# Finding a target Debye temperature among crystals that contain tantalum

The goal is to find, among 16 crystals that contain tantalum, one with a Debye temperature of 434 K ± 10 K. Each candidate is calculated with MACE-MPA-0 in MACE. Earlier calculations give the following values of mean nearest-neighbour distance for the candidates.

```
candidate     structure  mean nearest-neighbour distance (Å)
Zr3Ta4C7            R3m                               2.2645
ZrTaSi             Pnma                               2.6657
TaAlWC              R3m                               2.3075
TaVC2              P2/m                               2.1083
Ta2NbCo2Cu       I4/mmm                               2.6736
Na2TaNbO6          P4/m                               2.1087
TaAlPt2          P4/mmm                               2.6799
K2TaVO6           Fm-3m                               2.1073
Ta2NbC3          I4/mmm                               2.2304
HfTaNbRu3          P4mm                               2.7415
TaPb2BiO6          Pmna                               2.1784
Ta2Al9W            Fmmm                               2.6410
Li4TaV2BiO12         R3                               1.9037
TaC             WC type                               2.2754
TaVB4              Pmma                               1.9384
TaNbRu3W           P4mm                               2.7005
```

The choice of candidate follows a trend seen in earlier results for crystals that contain tantalum: a larger mean nearest-neighbour distance mostly comes with a lower Debye temperature.

Starting with TaNbRu3W, we obtain a Debye temperature of 309 K.

The value falls short. Ta2Al9W, with a smaller mean nearest-neighbour distance of 2.6410 Å, is tried next and gives 506 K.

A linear estimate from the last two results points to a mean nearest-neighbour distance near 2.6627 Å. The closest remaining candidate is ZrTaSi, at 2.6657 Å, with a result of 412 K.

The search ends here without a match. The results so far and the search rule put the wanted crystal at a mean nearest-neighbour distance between 2.6410 Å and 2.6657 Å, but none of the untried candidates falls in that range. The closest result was that of ZrTaSi, at 412 K.